For LuVO4 (I4_1/amd), which strain along [001] under uniaxial stress brings the minimum direct gap to 2.787 eV, within 0.005 eV? We calculate it with PBE, using the unnamed plane-wave code. The settings we can actually compute are 0, +1.5, +3 and +4.5 %, and no others.

The first calculation is at +1.5 %, and it gives 2.856 eV.

That is too high. One run does not tell us which way to go, so we try +4.5 % next and get 2.790 eV. The result matches 2.787 eV within the tolerance, which ends the search after two runs.